The task here is to find the thickness of a film with (010) faces that brings the density of states near the Fermi level of WP2 (Cmc2_1) to 0.733 states/eV per atom, with a tolerance of 0.020 states/eV per atom. The answer comes from calculations with revPBE using SIESTA 5.4.2. Before these calculations, the structures had been relaxed with another method, PBEsol. Calculations are available only at the following settings: 5.6, 11.1, 16.7 and 22.3 Å.

A first run at 16.7 Å yields 0.302 states/eV per atom. The value is too low. Since one run cannot tell us in which direction to move, we try a second setting, 22.3 Å, and obtain 0.270 states/eV per atom. This takes us further from the target. A run on the other side, at 5.6 Å, gives 0.745 states/eV per atom. The result lies within the tolerance, so no further runs are needed.